Here I looked for the biaxial strain in the (0001) plane that gives NaLiTa2O4 (P-3m1) a volume per atom of 10.385 Å³, allowing a deviation of 0.020 Å³. All runs used PBEsol in SIESTA. Keep in mind that we can only run the calculations at -0.8, 0, +0.8 and +1.6 %, so the answer has to be one of those settings.

A first run at 0 % gives 10.133 Å³. The current result is too low, and stretching a crystal usually gives it more volume. Putting those two together, the next setting to try was +0.8 %. It gave 10.262 Å³. From the last two runs, a linear estimate gives about +1.56 %. Taking the nearest available setting, +1.6 %, the result is 10.393 Å³. At +1.6 % the result is 10.393 Å³, which is within range of 10.385 Å³. So the search ends here, after three runs.